Finding the pressure that gives BeTe (zinc blende) a target volume per atom

The volume per atom of BeTe (zinc blende) should come to 20.17 Å³, within 0.06 Å³. I search over the pressure, with GFN1-xTB in tblite. Runs are possible at 0, 2, 4 and 6 GPa only.

The first run, at 4 GPa, gives 20.55 Å³. I need to correct a value that is too high. Given that pressure lowers the volume per atom, the setting to try is 6 GPa. It yields 20.18 Å³. This is close enough to 20.17 Å³. The search ends after two runs.